At which biaxial strain in the (110) plane would the volume per atom of SrRu2PbO6 (I-42m) come to 12.653 Å³, within 0.010 Å³? We answered this with MACE-MPA-0 runs in MACE. Only the settings -1, -0.5, 0, +0.5 and +1 % were accessible to the calculations.

We started at 0 %, which gave 12.703 Å³.

The value was too high. Since stretching a crystal usually gives it more volume, the next run used -0.5 %, which gave 12.650 Å³.

This met the target of 12.653 Å³ within the tolerance after two runs in total.

Interpolating between runs, exactly 12.653 Å³ would have been reached at about -0.472 %.